Calculations with PBEsol, performed in VASP for one candidate at a time, are used to find which of 15 crystals that contain niobium has a formation energy of −2.81 eV/atom to within 0.10 eV/atom.

The table below lists the volume per atom of the candidates, taken from earlier calculations.

```
candidate           volume per atom (Å³)
Hf5Nb (Pmm2)                      20.727
NbInS2 (P-6m2)                    20.114
TiNbO4 (Pnc2)                     10.948
Nb2CoCu (Pm)                      14.018
Hf2TiNb2C5 (I4mm)                 11.283
TiNbS4 (Cmmm)                     19.349
NbVIn2O6 (R-3)                    11.572
KScNb2O6 (P4/mmm)                 12.747
Sr2NbRuO6 (P4/mmm)                12.440
Ta2NbPO2 (Pm)                     13.273
Zr2HfNbO8 (P2/m)                  10.585
Nb3AlPtMo3 (Pmm2)                 15.938
HfNb5C3N3 (Cm)                    10.965
TaNbC (P-3m1)                     13.714
Nb4AsP3 (Pmm2)                    15.933
```

In earlier results for crystals that contain niobium, the crystals with a larger volume per atom mostly also have a higher formation energy. The search makes use of this.

The first calculation, for Nb4AsP3, gives −1.01 eV/atom. Since the result is too high, the search moves to a smaller volume per atom. The candidate Zr2HfNbO8, whose volume per atom is 10.585 Å³, gives −3.26 eV/atom. A linear estimate from the last two results places the target near a volume per atom of 11.655 Å³. The nearest remaining candidate is NbVIn2O6, with 11.572 Å³, which yields −1.93 eV/atom. The last two results, joined by a straight line, point to a volume per atom of about 10.919 Å³. Calculation for the nearest remaining candidate, TiNbO4 with 10.948 Å³, returns −2.88 eV/atom. This result matches the target within the tolerance, so the crystal is the one being looked for. The search required four runs.